### Finding the share of Sc replaced by Al at which YSc4N5 (C2/m) reaches a given maximum zone-centre vibration frequency

At which share of Sc replaced by Al would the maximum zone-centre vibration frequency of YSc4N5 (C2/m) come to 710 cm⁻¹, within 6 cm⁻¹? This was determined by PET-OMat-S calculations in UPET 0.3.1. Runs were possible only at the following settings: 25, 50, 75 and 100 %.

At 25 %, the first run gave 626 cm⁻¹.

The first run sat at one end of the range of settings and fell short of the target. With settings left on one side only, 50 % was chosen next. It gave 651 cm⁻¹.

The last step had gone the right way but not far enough, so the next run was made at 100 %, further on. It gave 751 cm⁻¹.

A straight line through the last two runs reached the target at about 80 %. The nearest setting available was 75 %, which gave 708 cm⁻¹.

This was within the tolerance of the target, and the search ended after four runs.